**Finding the pressure at which Sr2AlBiO6 (Fm-3m) reaches the wanted band gap**

The question is at which pressure the band gap of Sr2AlBiO6 (Fm-3m) reaches 0.705 eV, within 0.020 eV. I answer it with LDA calculations in FLEUR MaX-R8.1. For the structures, I rely on relaxations done with r2SCAN before the present calculations. Keep in mind that the setup allows 0, 3, 6 and 9 GPa and nothing else.

At 0 GPa, the first run comes out at 0.217 eV. A value below the target came from the very first run, which used an extreme setting. Only the settings on the opposite side are left, and 6 GPa is tried next, giving 0.555 eV. A straight line through the last two results points to about 8.7 GPa. I run 9 GPa, the closest setting available, and it gives 0.713 eV. That is within the tolerance, and the search stops here.